Finding the pressure that gives SrHfAl2O6 (R32) a chosen volume per atom

The aim is to find the pressure that brings the volume per atom of SrHfAl2O6 (R32) to 9.90 Å³, to within 0.04 Å³. Calculations use r2SCAN in VASP. We can run at 0, 4, 8 and 16 GPa only.

The first run, at 16 GPa, gives 9.47 Å³. Next comes 4 GPa, chosen because pressure lowers the volume per atom and the value so far is too low. This run gives 9.96 Å³. The results at 4 GPa and 16 GPa enclose the target, so 8 GPa comes next and yields 9.78 Å³. Among the available settings, none meets 9.90 Å³ within the tolerance. The two neighbours 4 GPa and 8 GPa enclose it, with 4 GPa closest at 9.96 Å³. Linear interpolation between their results gives about 5.3 GPa.

The following table gives each run in turn, from first to last.

```
pressure (GPa)  volume per atom (Å³)
16                              9.47
4                               9.96
8                               9.78
```